# Looking through crystals that contain oxygen for a given band gap

Among 10 crystals that contain oxygen, I searched for one with a band gap of 1.3 eV, to within 0.2 eV, calculating candidates one by one with PBE+D4 in the unnamed code. The mean atomic mass is already known for every candidate and is listed below.

| candidate | mean atomic mass (u) |
|---|---|
| SiO2 (P4_12_12) | 20 |
| SrO2 (I4/mmm) | 40 |
| CaO (rock salt) | 28 |
| CdO (rock salt) | 64 |
| ZnSnO3 (R3c) | 46 |
| BaSnO3 (cubic perovskite) | 61 |
| BaZrO3 (cubic perovskite) | 55 |
| Al2O3 (C2/m) | 20 |
| Na2O (antifluorite) | 21 |
| LiGaO2 (R-3m) | 27 |

I rely on a trend seen in earlier results for crystals that contain oxygen: those with a higher mean atomic mass mostly have a smaller band gap. For CdO, the first candidate, I get 0.0 eV. That is too low, so I take a crystal with a lower mean atomic mass: ZnSnO3, with 46 u. It gives 1.2 eV. I stopped here, since this crystal fits the target of 1.3 eV.